Choosing the thickness of a hydrogen-capped film with (10-11) faces for a desired band gap in Si (P6_3/mmc)

This section determines the thickness of a hydrogen-capped film with (10-11) faces for which Si (P6_3/mmc) attains a band gap of 1.734 eV, to within 0.060 eV, using HSE12s calculations in the unnamed code. All structures entering these calculations had previously been relaxed with HSE06. Runs can be carried out only at 4.4, 7.3, 10.3 and 13.2 Å, so the answer has to be found among these settings.

The first calculation, at 13.2 Å, gives 1.319 eV.

With the first run at an extreme setting and its value too low, all remaining choices lay on one side. Of these, 7.3 Å was taken next. Its result was 1.727 eV.

This is within the tolerance, and the search ends here after two runs.